**Identifying a crystal with a specified density of states near the Fermi level among crystals of space group R3 that contain chlorine**

We sought the crystal among 9 crystals of space group R3 that contain chlorine whose density of states near the Fermi level is 0.796 states/eV per atom, within 0.008 states/eV per atom. The density of states near the Fermi level was calculated for one candidate at a time with rev-vdW-DF2 in VASP. For each candidate, the mean nearest-neighbour distance has been calculated previously. The values are collected below.

```
candidate   mean nearest-neighbour distance (Å)
CrRuCl6                                  2.3445
MnCrCl6                                  2.3422
LiTaAuCl6                                2.4277
CrRuBr3Cl3                               2.4051
CrNiCl6                                  2.3057
LiAuMoCl6                                2.4088
CoSnCl6                                  2.4186
MnCrBr3Cl3                               2.4078
CrNiBr3Cl3                               2.3687
```

The search is guided by a trend seen in earlier results for crystals of space group R3 that contain chlorine. In these, a larger mean nearest-neighbour distance is mostly accompanied by a lower density of states near the Fermi level. For the first candidate, MnCrBr3Cl3, the density of states near the Fermi level came out as 0.646 states/eV per atom. The last result fell short of the target. We therefore moved to a smaller mean nearest-neighbour distance and calculated CrRuCl6 (2.3445 Å), obtaining 0.797 states/eV per atom. It is therefore the crystal that was looked for. The search required two runs.